**MnFeNiPt (Pmm2): adjusting biaxial strain in the (001) plane to reach a chosen volume per atom**

This search fixes the biaxial strain in the (001) plane for which MnFeNiPt (Pmm2) reaches a volume per atom of 13.112 Å³, give or take 0.010 Å³. Calculations: MACE-MPA-0, MACE 0.3.16. We can run the calculations only at -1.5, -1, -0.5 and 0 %.

We start at 0 % and get 13.188 Å³. The value so far is too high. Since stretching a crystal usually gives it more volume, the next run moves to -0.5 %, which gives 13.114 Å³. This meets the target of 13.112 Å³, so no further runs are needed.